The task was to find the biaxial strain in the (001) plane that brought the strain normal to the plane of Al5Ni3 (P4/mmm) to 1.918 %, within 0.400 %. Calculations were done with PET-MAD-S 1.6 in UPET. The search was limited to the settings for which runs were possible, namely -2, -1, +1 and +2 %.

The search began at +2 %, with a result of −3.755 %.

So far the value had been too low. As a crystal that is stretched in a plane usually gets thinner across it, the search continued at −1 %, where the result was 1.719 %.

This was within the tolerance, and the search ended after two runs.